We now ask which of 10 crystals of space group I4_1/amd has a formation energy of −0.528 eV/atom, within 0.100 eV/atom. The formation energy is calculated with PBE in VASP, one candidate at a time.

For every candidate the mean atomic mass is known in advance, as listed below.

| candidate | mean atomic mass (u) |
|---|---|
| HfO2 | 70.2 |
| CaFe2Te4 | 94.6 |
| GdVO4 | 45.4 |
| HoNi9Si2 | 62.4 |
| ZnCdF4 | 42.3 |
| HfMn2P | 79.8 |
| TaCo2P | 82.4 |
| TiO2 | 26.6 |
| ZrO2 | 41.1 |
| Tm3Mn3B | 97.5 |

In earlier results for crystals of space group I4_1/amd, crystals whose mean atomic mass is higher mostly have a formation energy that is higher. This gives us a reasonable order in which to try the candidates.

The first candidate is HfO2, and its formation energy comes out as −3.576 eV/atom. Since the value is too low, the next candidate should have a higher mean atomic mass. We take Tm3Mn3B, with 97.5 u, which gives 0.092 eV/atom. From a linear estimate based on the last two runs, the target should lie at a mean atomic mass near 92.9 u. The closest candidate left is CaFe2Te4, with 94.6 u. Its result is −0.195 eV/atom. Since the value is too high, the next candidate should have a lower mean atomic mass. We take TaCo2P, with 82.4 u, which gives −0.533 eV/atom. This crystal is the one we were looking for, so the search ends here.